The aim is to find the pressure at which the volume per atom of Ni6Si2Ge (P-6) reaches 10.081 Å³, within 0.040 Å³. This is determined from LDA calculations in CP2K 2026.2. Only the following settings can be computed: 0, 5, 10, 15 and 20 GPa.

At 15 GPa, the first calculation gives 9.997 Å³.

The value so far is too low. Since pressure lowers the volume per atom, the next setting is 10 GPa, which gives 10.188 Å³. No setting meets the target. 10 GPa and 15 GPa are neighbouring settings whose results bracket 10.081 Å³, but neither lies within the tolerance. The closer one is 15 GPa, with 9.997 Å³. A straight line between the two results reaches 10.081 Å³ at about 12.8 GPa.